At which share of Cl replaced by Br does the band gap of MgCl2 (single layer) come to 6.17 eV, within a tolerance of 0.03 eV? Calculations with HSE06, carried out in VASP 6.6.1, are used to answer this. Structural relaxation had been carried out beforehand with PBEsol, and the resulting structures were used without further change. Runs were possible at 0, 16.7, 66.7, 83.3 and 100 % only, and the discussion below is confined to these settings.

Beginning at 100 %, the first run returns 6.11 eV. With the initial run placed at the end of the range and its result lying below the target, every remaining candidate setting lies on a single side. Of these, 66.7 % is taken next, and it gives 6.47 eV. Since the results at 66.7 % and 100 % bracket the target, an intermediate setting, 83.3 %, is chosen next. The result is 6.19 eV. This is sufficiently close to the target value of 6.17 eV, and the search ends here.